This brief records a search among 12 crystals that contain thulium for a maximum atomic spin moment of 1.533 μB (tolerance 0.020 μB). Each candidate is calculated in turn with VASP at the PBE level.

The table below lists the mean nearest-neighbour distance of each candidate, taken from previous calculations.

| candidate | structure | mean nearest-neighbour distance (Å) |
|---|---|---|
| TmAu | CsCl type | 3.123 |
| TmLuIn2 | Heusler | 3.244 |
| LaTm | WC type | 3.685 |
| TmSb | rock salt | 3.120 |
| TmN | rock salt | 2.413 |
| TmAg2B2C | I4/mmm | 1.970 |
| TmCd | CsCl type | 3.273 |
| TmNi2B2C | I4/mmm | 1.855 |
| TmCo2Si2 | I4/mmm | 2.415 |
| TmMn2B2C | I4/mmm | 1.886 |
| TmSb | zinc blende | 3.041 |
| TmYAg2 | Heusler | 3.158 |

Earlier results for crystals that contain thulium show that those with a larger mean nearest-neighbour distance mostly have a smaller maximum atomic spin moment. This relation guides the choice of the next candidate. The search starts with TmSb (rock salt), and the result is 1.446 μB. The value lies below the target. Moving to a smaller mean nearest-neighbour distance, the next choice is TmSb (zinc blende) (mean nearest-neighbour distance: 3.041 Å), with the result 1.520 μB. Since the value is sufficiently close to the target of 1.533 μB, this is the crystal that was being looked for. The search required two runs.